Search over share of Mn replaced by Hf for a set lattice parameter a in Ta3Mn3Sb2 (Pmm2)

SevenNet-l3i5 calculations in SevenNet are used to find the share of Mn replaced by Hf that gives Ta3Mn3Sb2 (Pmm2) a lattice parameter a of 5.148 Å. A result within 0.010 Å counts as a match. Calculations can be run at 0, 33.3, 66.7 and 100 % and at no other settings.

First run: 5.188 Å at 33.3 %.

This is too high. One run does not show which way to go, so a second run is made at 0 %. It gives 5.126 Å. Between 0 % and 33.3 % there is no further setting. The target of 5.148 Å lies between their two results. Each misses it by more than the tolerance. The closer is 0 %, giving 5.126 Å. A linear estimate places the target near 12 %.